## Search among films with (001) faces for a target ionisation energy

From 13 films with (001) faces, a crystal with an ionisation energy of 4.444 eV, within 0.100 eV, is to be found. Candidates are calculated singly with LDA in GPAW 26.7.0. The crystal structures were relaxed with PBE before these calculations.

The band gap of each candidate is known from earlier calculations and is listed below.

```json
[
  {"candidate": "Li2SO4(001)", "crystal structure": "P2_1/c", "film": "8.0 Å", "band gap (eV)": 5.676},
  {"candidate": "ZnP2(001)", "crystal structure": "P2_1/c", "film": "11.2 Å", "band gap (eV)": 0.325},
  {"candidate": "Rb5H4Cl(001)", "crystal structure": "I4/mmm", "film": "12.4 Å", "band gap (eV)": 2.542},
  {"candidate": "ScAlN2(001)", "crystal structure": "–", "film": "9 Å, Al at the surface", "band gap (eV)": 0.443},
  {"candidate": "KSbS2(001)", "crystal structure": "C2/c", "film": "14.8 Å", "band gap (eV)": 1.309},
  {"candidate": "ScInN2(001)", "crystal structure": "–", "film": "9 Å, In at the surface", "band gap (eV)": 0.302},
  {"candidate": "HfO2(001)", "crystal structure": "rutile", "film": "8.1 Å", "band gap (eV)": 3.123},
  {"candidate": "GeTe(001)", "crystal structure": "Pnma", "film": "8.5 Å", "band gap (eV)": 0.675},
  {"candidate": "GaSb(001)", "crystal structure": "Pa-3", "film": "7.5 Å", "band gap (eV)": 0.351},
  {"candidate": "SiO2(001)", "crystal structure": "P4_32_12", "film": "5.3 Å", "band gap (eV)": 3.301},
  {"candidate": "MgGeO3(001)", "crystal structure": "C2/c", "film": "10.3 Å", "band gap (eV)": 2.080},
  {"candidate": "ZnWO4(001)", "crystal structure": "P2/c", "film": "10.0 Å", "band gap (eV)": 3.108},
  {"candidate": "GeO2(001)", "crystal structure": "Pa-3", "film": "9.5 Å", "band gap (eV)": 1.822}
]
```

The choice is guided by a trend seen in earlier results for films with (001) faces: the band gap and the ionisation energy mostly rise together.

1. The first candidate is MgGeO3(001), with an ionisation energy of 6.971 eV.
2. This is too high, so a crystal with a smaller band gap is taken next: ScInN2(001), with 0.302 eV. It gives 4.351 eV.

With 4.351 eV, ScInN2(001) meets the target of 4.444 eV. In all, two runs were made.